A value of the pressure is looked for at which the lattice parameter a of In2PTe (Imma) lies within 0.010 Å of 6.827 Å. The calculations are done in VASP with PBE+D3(BJ). It should be kept in mind that runs are possible at 0, 2, 4, 6 and 8 GPa and at no other settings.

At 0 GPa, the first run gives 6.944 Å.

A value that is too high has been obtained. As pressure usually shortens the lattice parameters, the next run is made at 4 GPa. This run yields 6.830 Å.

The result is close enough to the target, 6.827 Å, and no further runs are needed. In total, two runs were made.